The Fermi velocity of V3Mn (Cmmm) is to reach 3.715 ×10⁵ m/s, within 0.006 ×10⁵ m/s, by choice of the strain along [001] under uniaxial stress. Runs use PBE in Elk 10.4.9. No settings other than -1.2, 0, +1.2 and +2.4 % are available for runs.

At 0 % the result is 3.700 ×10⁵ m/s. Too low. With one run the direction is unknown, so a second run is made at +1.2 %: 3.655 ×10⁵ m/s. Moving the other way, to −1.2 %, gives 3.714 ×10⁵ m/s. That is close enough to the target, so the search stops here.